This section determines the biaxial strain in the (001) plane required for Hg2SO4 (P2/c) to reach a mean nearest-neighbour distance of 1.700 Å within 0.001 Å. All runs were performed in MACE at the MACE-MPA-0+D3(BJ) level. The runs are restricted to the settings -1.2, 0, +1.2 and +2.4 %.

The search was started at 0 %, where a value of 1.696 Å was obtained. As the result is too low and stretching a crystal usually moves its atoms apart, the search was moved accordingly. With +2.4 %, 1.705 Å was obtained. A straight line through the last two runs reaches the target at about +1.1 %. The nearest available setting, +1.2 %, gave 1.700 Å. This is within the tolerance of the target, and the search was ended after three runs.